The question here is at which pressure the density of PtS2 (CdI2 type) reaches 7.80 g/cm³, within 0.04 g/cm³. I answered it with r2SCAN+rVV10 calculations in the unnamed plane-wave code. Keep in mind that we can run it at -1, 0, 0.3, 0.7, 1.5, 3, 5, 7.5 and 10 GPa, and at no other setting.

At 0 GPa, the first calculation gave 7.68 g/cm³. The value so far is too low. Since pressure raises the density, the next setting belongs on the side that corrects this, so I tried 1.5 GPa, which gives 8.07 g/cm³. The linear estimate from the two latest runs is about 0.46 GPa. At 0.3 GPa, the nearest setting available, the result was 7.77 g/cm³. That meets the target within the tolerance, so there was no need to go further. In all, the search used three runs.